## Finding the biaxial strain in the (001) plane that gives Al2Ni (I4/mmm) a set volume per atom

This section looks at the volume per atom of Al2Ni (I4/mmm). We look for the biaxial strain in the (001) plane where it equals 13.53 Å³, within 0.01 Å³. All runs use RPBE in SIESTA. The runs are limited to -1, -0.5, 0, +0.5 and +1 %.

At 0 %, the first run gives 13.60 Å³. The value so far is too high. We know that stretching a crystal usually gives it more volume. So the next run used -1 %. It gave 13.47 Å³. A straight line through the last two runs reaches the target at about -0.54 %. The nearest setting we can use is -0.5 %. It gives 13.53 Å³. So the target of 13.53 Å³ is met within the tolerance. It took three runs.

All the runs described above are listed here in order.

| strain (%) | volume per atom (Å³) |
|---|---|
| 0 | 13.60 |
| -1 | 13.47 |
| -0.5 | 13.53 |